The pressure at which the mean nearest-neighbour distance of WMoSeS3 (P3m1) attains 2.418 Å, to within 0.001 Å, is to be determined. For this purpose, calculations are carried out with PBE+D3(BJ) using VASP 6.6.1. The settings open to calculation are restricted to 0, 1, 2 and 3 GPa.

The first run, at 0 GPa, gives 2.425 Å. Because the current result is too high and pressure usually brings the atoms closer together, the search proceeds to 1 GPa. The value found there is 2.422 Å. If the last two runs are joined by a straight line, the target is reached at about 2.3 GPa. The nearest setting that can be used is 2 GPa, where the value is 2.418 Å. The deviation from the target of 2.418 Å is within the tolerance, so the search stops here, after three runs in all.